**Pressure required for a given lattice parameter c of SnO (Cmc2_1)**

The objective is a lattice parameter c of 11.680 Å for SnO (Cmc2_1), to within 0.020 Å, by adjusting the pressure. Each run is a PBE+D3(BJ) calculation in VASP 6.6.1. Calculations are available only at the following settings: 0, 0.5, 1 and 2 GPa.

The first run, at 0 GPa, gives 11.872 Å.

At this stage the result is too high. It is known that pressure usually shortens the lattice parameters. The search therefore moves to 1 GPa, where the value is 11.689 Å.

The result agrees with the target of 11.680 Å within the tolerance, so no further runs are needed.